We look for a crystal with an electron affinity of 3.18 eV, within 0.08 eV, among 12 single layers. Candidates are calculated one at a time with HSE06@PBE, using GPAW 26.7.0. The structures used here come from an earlier relaxation with rVV10.

The following table gives the band gap of the candidates, based on earlier calculations.

```
candidate   band gap (eV)
WMoTe4               1.50
MoSe2                1.98
AlN                  4.04
GeSnI2Br2            2.40
MoTe2                1.55
SnS                  2.08
SiP                  2.60
GaAsP2Se6            1.55
PbSeO3               4.78
MoS2                 2.27
Sb2Se3               1.27
GeSnBi4Te8           1.06
```

Among single layers, a larger band gap has mostly gone together with a smaller electron affinity in earlier results, and the search uses this to choose the next candidate. Starting with PbSeO3, the calculated electron affinity is 2.08 eV. That is too low. A candidate with a smaller band gap is needed, so SiP (2.60 eV) comes next and gives 3.58 eV. The result is above the target. We therefore move to a crystal with a larger band gap, namely AlN (4.04 eV), which gives 2.18 eV. The search stops here. Based on the results collected and the rule used for the search, the crystal we are looking for should have a band gap between 2.60 eV and 4.04 eV, but no candidate that has not yet been tried lies in that interval. The nearest value found was 3.58 eV, for SiP.